Calculations with PBE in VASP 6.6.1 are used, one candidate at a time, to find which of 13 crystals that contain lead has a maximum zone-centre phonon frequency without LO shift of 811.8 cm⁻¹ to within 30.0 cm⁻¹.

The table below lists the mean nearest-neighbour distance of each candidate, taken from earlier calculations.

| candidate | mean nearest-neighbour distance (Å) |
|---|---|
| ScTaPb2Se6 (Fm-3m) | 2.761 |
| BaTi2PbO6 (I4mm) | 2.025 |
| Si3Pb2C5 (C2) | 1.974 |
| Sr2TiPbO6 (Fm-3m) | 2.168 |
| KPb2 (cubic Laves) | 3.595 |
| Pb6Se5S (C2/m) | 3.059 |
| MgPb2SeS2 (Immm) | 2.828 |
| SiPb (rock salt) | 2.932 |
| PbTiO3 (Amm2) | 1.986 |
| PbF2 (fluorite) | 2.596 |
| PbBrCl (P4/nmm) | 3.122 |
| BaSn2PbO6 (P4/mmm) | 2.244 |
| Pb5SeS4 (Immm) | 3.002 |

Within crystals that contain lead, earlier results show that the maximum zone-centre phonon frequency without LO shift is mostly lower where the mean nearest-neighbour distance is larger. This tendency guides the selection.

For PbF2, the first candidate, the maximum zone-centre phonon frequency without LO shift comes out as 239.7 cm⁻¹.

Since the value is too low, a crystal with a smaller mean nearest-neighbour distance is chosen next. This is Si3Pb2C5, with 1.974 Å, and it gives 793.9 cm⁻¹.

This crystal is therefore the one that was sought.